For SiGe3Sn2N8 (Cm), the strain along [001] under uniaxial stress is to be found at which the uniaxial stress equals 8.5 GPa within 0.9 GPa. To this end, a series of calculations is performed in VASP with PBEsol. Runs were possible at -2.4, -1.2, +1.2 and +2.4 % only, and the discussion below is confined to these settings.

A first run is made at −2.4 %, yielding −9.1 GPa. At −1.2 %, the calculation gives −4.4 GPa. This setting was selected because the preceding value was too low and because more stretching needs more tensile stress. The straight line defined by the last two results crosses the target at roughly +2.1 %. The run at +2.4 %, the nearest setting, gives 8.0 GPa. This is sufficiently close to the target value of 8.5 GPa, and the search ends here.